### Required pressure for a given lattice parameter c of GaInTeS (Fmmm)

I need the pressure at which GaInTeS (Fmmm) has a lattice parameter c of 11.220 Å, with a tolerance of 0.030 Å. To find it I ran PET-OMat-S calculations in UPET at several settings. The settings open to me are 0, 1, 2, 3 and 4 GPa. Nothing in between can be run.

Starting point: 0 GPa, with a result of 11.695 Å.
The value so far is too high. Since pressure usually shortens the lattice parameters, I moved to 2 GPa, which gave 11.301 Å.
That step went the right way but not far enough, so I moved on to 3 GPa. It gives 11.160 Å.
No setting meets the target. The target of 11.220 Å lies between the results for 2 GPa and 3 GPa, which are neighbours, but neither is within tolerance. The closest is 3 GPa with 11.160 Å. A straight line between the two results reaches 11.220 Å at about 2.6 GPa.